**Finding the pressure that gives H5C9SClO (P-1) a chosen volume per atom**

This example asks at which pressure the volume per atom of H5C9SClO (P-1) equals 9.69 Å³, to within 0.09 Å³. We answer it by calculations in UPET with PET-OMAD-S+D3(BJ). Calculations are available only at the following settings: 0, 1.5, 3 and 4.5 GPa.

The first run, at 3 GPa, gives 9.18 Å³. The value so far is too low. Since pressure lowers the volume per atom, the next setting should lie on the side this indicates, so we try 1.5 GPa. It gives 9.66 Å³. The search therefore ends after two runs, since the result is within the tolerance.